### Screening crystals that contain hafnium for a target density

The question is which of 11 crystals that contain hafnium has a density of 7.725 g/cm³, within 0.300 g/cm³. The density is calculated one candidate at a time with SevenNet-l3i5 in SevenNet.

Below, the candidates are listed with their known mean atomic mass.

<table>
<tr><th>candidate</th><th>structure</th><th>mean atomic mass (u)</th></tr>
<tr><td>ZrHf3O8</td><td>I-42m</td><td>63</td></tr>
<tr><td>Hf4Ni7Ge6</td><td>Im-3m</td><td>92</td></tr>
<tr><td>ZrHfTi2S8</td><td>P2</td><td>52</td></tr>
<tr><td>HfVNiPt5Si8</td><td>Pm</td><td>93</td></tr>
<tr><td>Hf2RuN3</td><td>P-3m1</td><td>83</td></tr>
<tr><td>HfTaSi</td><td>Ima2</td><td>129</td></tr>
<tr><td>HfTiO4</td><td>P2/c</td><td>48</td></tr>
<tr><td>HfTiNbVO8</td><td>Cm</td><td>42</td></tr>
<tr><td>Zr3Hf2O10</td><td>I4/mmm</td><td>53</td></tr>
<tr><td>HfTiO4</td><td>P2_1</td><td>48</td></tr>
<tr><td>ZrHfTaNb2N5</td><td>Imm2</td><td>71</td></tr>
</table>

Within crystals that contain hafnium, the mean atomic masses and densities from earlier results mostly rise together. A higher mean atomic mass thus points to a higher density. This guides which candidate is tried next. Candidate one is HfTaSi. Its calculated density is 12.299 g/cm³. The result exceeds the target. So we choose Hf2RuN3, whose mean atomic mass is lower at 83 u. Its result is 12.257 g/cm³. The value is above the target. The next candidate needs a lower mean atomic mass. HfTiO4 (P2/c) has 48 u and gives 6.204 g/cm³. From a linear estimate through the last two points, the target lies at a mean atomic mass of about 57 u. Zr3Hf2O10, at 53 u, comes closest and returns 7.821 g/cm³. The tolerance is met by this crystal. The search took four runs in total.